Our goal here is a density of 3.048 g/cm³ for CaMgGe (half-Heusler), within 0.006 g/cm³. We vary the biaxial strain in the (111) plane and calculate each setting with PBEsol in VASP. The runs are limited to -3, -2, -1 and 0 %, and nothing in between.

We start at -3 % and get 3.123 g/cm³. Right now we are too high. Here the physics helps: stretching a crystal usually lowers its density. That points us to -2 %, which gives 3.086 g/cm³. A straight line through the last two runs hits the target at about -1.0 %. The nearest setting we can use is -1 %, and it gives 3.048 g/cm³. This one lands close enough to 3.048 g/cm³, inside the tolerance, and the search ends.